**Finding among crystals that contain indium a crystal with a target maximum zone-centre phonon frequency without LO shift**

We searched among 11 crystals that contain indium for one with a maximum zone-centre phonon frequency without LO shift of 282.0 cm⁻¹, within 9.0 cm⁻¹, calculating the maximum zone-centre phonon frequency without LO shift of one candidate at a time with PBEsol in SIESTA 5.4.2. The mean nearest-neighbour distance of each candidate was already known from earlier calculations and is listed below.

| candidate | structure | mean nearest-neighbour distance (Å) |
|---|---|---|
| InCu6Sn | P4/mmm | 2.68 |
| InCu2Sn | Cmmm | 2.88 |
| InTe | rock salt | 3.09 |
| MgInNi2 | Heusler | 2.65 |
| InP | wurtzite | 2.56 |
| AlInAs2 | P3m1 | 2.51 |
| In5Sb3As2 | I-4m2 | 2.74 |
| K2InAs | P6_3/mmc | 3.24 |
| InCuPd2 | I4/mmm | 2.73 |
| In3Sb2As | I-4m2 | 2.76 |
| SrIn | CsCl type | 3.48 |

For crystals that contain indium, earlier results indicated that a larger mean nearest-neighbour distance mostly went with a lower maximum zone-centre phonon frequency without LO shift. We used this to choose among the candidates.

1. Starting with InCu6Sn, we found a maximum zone-centre phonon frequency without LO shift of 235.9 cm⁻¹.
2. Since the value was below the target, the search moved to a smaller mean nearest-neighbour distance with AlInAs2, at 2.51 Å, which gave 347.4 cm⁻¹.
3. From the last two results, a linear estimate gave a mean nearest-neighbour distance of about 2.61 Å. Of those not yet calculated, MgInNi2 was nearest at 2.65 Å. It gave 278.8 cm⁻¹.

With the value inside the tolerance around the target of 282.0 cm⁻¹, this crystal was the answer, found after three runs.